Among 14 crystals that contain tantalum, a crystal with a density of states at the Fermi level of 0.44 states/eV per atom is sought, within a tolerance of 0.03 states/eV per atom. Each candidate is calculated in turn, with PBE in VASP 6.6.1.

For each candidate, the mean nearest-neighbour distance is available from earlier work and is summarised here.

| candidate | mean nearest-neighbour distance (Å) |
|---|---|
| HfTa3N4 (P4/mmm) | 2.20 |
| TaV2RuCN3 (P3m1) | 2.11 |
| TiTaCN (P3m1) | 2.21 |
| Ta4Ge3C (P-43m) | 2.24 |
| TiTa (Cmmm) | 2.84 |
| Ta2WC3 (P-3m1) | 2.22 |
| TaN (WC type) | 2.24 |
| TaSiGe2 (P3m1) | 2.46 |
| Ta2NbSi6 (C222) | 2.58 |
| TaW (Cmmm) | 2.79 |
| TaSiGeC (R3m) | 2.07 |
| TaAs2 (P6_222) | 2.81 |
| ZrTaCu2 (Pmma) | 2.60 |
| TaNbSi2 (R-3m) | 2.57 |

The choice is guided by a trend seen in earlier results for crystals that contain tantalum: where the mean nearest-neighbour distance is larger, the density of states at the Fermi level is mostly higher as well. For TaV2RuCN3, the first candidate, the calculation gave 0.61 states/eV per atom. The result exceeds the target. The next candidate is therefore TaSiGeC, whose mean nearest-neighbour distance is smaller at 2.07 Å. Its result was 0.42 states/eV per atom. The result matches the target of 0.44 states/eV per atom, so this is the crystal that was looked for. The search took two runs.